### Setting pressure to reach a chosen change in volume per atom in NiCu (Cmmm)

This brief records a search for the pressure that brings the change in volume per atom of NiCu (Cmmm) to -3.9 %, to within 0.2 %, using EAM as implemented in LAMMPS. Results can be obtained at 3, 6, 9 and 12 GPa. Intermediate or additional settings are not available.

Starting at 3 GPa, the value obtained is -2.1 %. An extreme setting was used for the first run, and the resulting value exceeded the target. The remaining settings all lie on one side of it. Of these, 9 GPa came next and gave -5.4 %.

A straight line through the last two runs reaches the target at about 6.3 GPa. The nearest available setting, 6 GPa, gives -3.8 %. With this result inside the tolerance, the search stops.